At which strain along [010] under uniaxial stress does the mean nearest-neighbour distance of Si5Ge (Pmma) reach 2.3576 Å, within 0.0006 Å? Calculations with r2SCAN in GPAW answer this. Calculations are available only at -2.4, -1.6, -0.8 and 0 %.

Starting at 0 %, the value is 2.3641 Å. The value so far is too high. Since stretching a crystal usually moves its atoms apart, the next setting is -1.6 %, which gives 2.3573 Å. The search therefore ends, since the result is within the tolerance.